## Finding a crystal with a given minimum optical phonon frequency among crystals of three elements

We search 9 crystals of three elements for one with a minimum optical phonon frequency of 314.79 cm⁻¹. A deviation of up to 5.00 cm⁻¹ is accepted. Each candidate is calculated in turn with PBEsol in the unnamed plane-wave code. The mean nearest-neighbour distance of every candidate is known from earlier calculations. It is shown below.

```
candidate  structure  mean nearest-neighbour distance (Å)
AlBO3           R-3c                                1.491
ThAlRh         P-62m                                2.781
Sc5NiAg4      P4/mmm                                2.867
Sc4InN5         I4/m                                2.188
Ta3W2N5        P-6m2                                2.198
Ta4NbMo         C2/m                                2.769
YNbN2       P6_3/mmc                                2.259
Ti3In3Ir2      P-62m                                2.732
La5Pb3Cl    P6_3/mcm                                3.188
```

We use a rule from earlier results for crystals of three elements. In these crystals, the minimum optical phonon frequency mostly falls as the mean nearest-neighbour distance rises. So a larger mean nearest-neighbour distance points to a lower minimum optical phonon frequency. Ta3W2N5 is the first candidate. It gives a minimum optical phonon frequency of 74.41 cm⁻¹. This result is too low. A crystal with a smaller mean nearest-neighbour distance is tried next. That is AlBO3, with a mean nearest-neighbour distance of 1.491 Å. It gives 311.98 cm⁻¹. This crystal meets the target within the tolerance. No further candidates are needed.